### A search over strain along [100] under uniaxial stress for a target uniaxial stress in ZnCd3S4 (Cm)

At which strain along [100] under uniaxial stress does ZnCd3S4 (Cm) reach a uniaxial stress of 0.68 GPa, within 0.10 GPa? We determine this by r2SCAN calculations with VASP. Keep in mind that calculations are possible at -2.4, -1.2, +1.2 and +2.4 % and at no other settings.

We begin with +2.4 %, which yields 1.42 GPa.

Known from physics: more stretching needs more tensile stress. With the current value too high, the search moves to -1.2 % and obtains -0.71 GPa.

Drawing a straight line through the last two results, we expect the target near +1.1 %. The closest setting we can use is +1.2 %. It gives 0.70 GPa.

Since this value is within the tolerance, we stop here, after three runs.